I wanted to find the pressure at which Ti (hcp) has a lattice parameter c of 4.5942 Å (tolerance 0.0040 Å), so I ran SIESTA with AM05 at several settings. The settings available to me are 0, 1.5, 3 and 4.5 GPa, and nothing in between.

At 0 GPa, the first result was 4.6011 Å. The last result was too high, and since pressure usually shortens the lattice parameters, 3 GPa was the sensible next setting. That run gave 4.5657 Å.

With 0 GPa and 3 GPa on either side of the target, the next run was at 1.5 GPa. It gave 4.5835 Å. I could not find a setting within the tolerance. The target, 4.5942 Å, lies between what I got for 0 GPa and for 1.5 GPa, which are next to each other in the list. 0 GPa is closer, with 4.6011 Å, and linear interpolation suggests the target would be reached near 0.6 GPa.

For reference, this table lists every run from above in the order it was made.

| pressure (GPa) | c (Å) |
|---|---|
| 0 | 4.6011 |
| 3 | 4.5657 |
| 1.5 | 4.5835 |